Question: which of 9 crystals of three elements reaches a bulk modulus of 199.18 GPa, within 7.00 GPa? I answer it one calculation at a time, with MACE-MPA-0+D3(BJ) in MACE.

The mean nearest-neighbour distance of every candidate is already known from earlier calculations. I list them here.

| candidate | structure | mean nearest-neighbour distance (Å) |
|---|---|---|
| NiIBr | R3m | 2.604 |
| Hf2SeS3 | P3m1 | 2.555 |
| NaLiS2 | P3m1 | 2.415 |
| Hf3SnO8 | P-43m | 2.070 |
| Mg4ZnO5 | I4/mmm | 2.102 |
| SrCd2O3 | Immm | 2.298 |
| Al2TeO6 | P-42_1m | 1.868 |
| Bi3SbSe6 | R-3m | 2.866 |
| AlGa4As5 | I-4m2 | 2.453 |

Among crystals of three elements, a larger mean nearest-neighbour distance has mostly gone with a lower bulk modulus in earlier results. This guides my choice.

1. NiIBr comes first. It gives 22.54 GPa.
2. Too low a result was obtained, and the next candidate, Al2TeO6, was picked for its smaller mean nearest-neighbour distance of 1.868 Å. Its result is 197.47 GPa.

That matches 199.18 GPa, so the search ends here.